Among 9 crystals of space group Cmc2_1, we seek one whose minimum direct gap equals 5.4 eV within 0.2 eV. The minimum direct gap is computed with PBEsol in Quantum ESPRESSO, for a single candidate per run.

The table below lists the mean nearest-neighbour distance of each candidate, known from earlier calculations.

| candidate | mean nearest-neighbour distance (Å) |
|---|---|
| BaCa2As2 | 3.00 |
| Sc2ZrO5 | 2.03 |
| Ba2InSbSe5 | 2.77 |
| Ba2InSbTe5 | 2.99 |
| YAl2N3 | 1.95 |
| Ba2InSbS5 | 2.64 |
| BaZnF4 | 2.11 |
| Ge3N2O3 | 1.87 |
| LiSi2N3 | 1.77 |

For crystals of space group Cmc2_1, earlier results indicate that the minimum direct gap is mostly smaller when the mean nearest-neighbour distance is larger. The next candidate is chosen with this in mind. We start with Ba2InSbS5 and obtain a minimum direct gap of 1.7 eV. The result is below the target. We therefore choose a candidate with a smaller mean nearest-neighbour distance, namely LiSi2N3 (1.77 Å), and obtain 5.5 eV. This crystal is therefore the one we were looking for, and the search ends after two runs.